Crystals that contain cadmium: locating a target formation energy

Problem: find one of 11 crystals that contain cadmium with a formation energy of -2.66 eV/atom, allowing 0.10 eV/atom. Calculations use LDA in SIESTA, one candidate at a time.

The table lists the mean nearest-neighbour distance of every candidate, taken from earlier calculations.

```
candidate	structure	mean nearest-neighbour distance (Å)
CdCu2SiTe4	I-42m	2.572
In2Cd3SnO8	Cm	2.099
Mg2ZnCd3Te2Se4	Cm	2.550
Cd6SeS5	P3m1	2.506
Ga2Cd3SnO8	Cm	2.022
Li2CdGeO4	Pmn2_1	1.858
Mg2CdPbF8	I4/mmm	2.221
Cd2Sn2Se3S	Pm	2.759
CdTiO3	Pna2_1	1.984
Zn2Cd4Te5S	P1	2.575
Cd3TeS2	I4/mmm	2.640
```

Earlier results for crystals that contain cadmium show that those with a larger mean nearest-neighbour distance mostly have a higher formation energy. This guides the choice of the next candidate. Start with CdCu2SiTe4. The result is -0.01 eV/atom. The result exceeds the target. We therefore choose CdTiO3, whose mean nearest-neighbour distance is smaller (1.984 Å), and obtain -2.71 eV/atom. The condition is satisfied, and the search is complete after two runs.